### Search among crystals of space group F-43m for a given maximum atomic spin moment

Calculations with LDA in VASP, one candidate at a time, look for a maximum atomic spin moment of 1.63 μB within 0.06 μB among 9 crystals of space group F-43m. Geometries come from a relaxation with PBEsol.

Below are the densities of states near the Fermi level of all candidates, as calculated earlier.

```
candidate  DOS within 0.2 eV of the Fermi level (states/eV per atom)
YNbFe4                                                           1.2
LiTiFePt                                                         1.0
AlCoNiRu                                                         1.2
TiNbCo4                                                          1.5
Mn2IrGe                                                          0.8
AlCo4Mo                                                          1.4
YZrFe4                                                           1.0
YHfFe4                                                           0.9
TiCo4Mo                                                          1.8
```

For crystals of space group F-43m, earlier results link a higher density of states near the Fermi level mostly to a smaller maximum atomic spin moment. The choice of candidates follows this.

1. Starting with LiTiFePt: maximum atomic spin moment 0.07 μB.
2. Since the result falls short, the next pick has a lower density of states near the Fermi level: Mn2IrGe at 0.8 states/eV per atom, yielding 2.78 μB.
3. The last two results, joined linearly, point to a density of states near the Fermi level of about 0.9 states/eV per atom. Of those left, YHfFe4 is closest (0.9 states/eV per atom). Result 1.60 μB.

Close enough to 1.63 μB, so this is the crystal sought.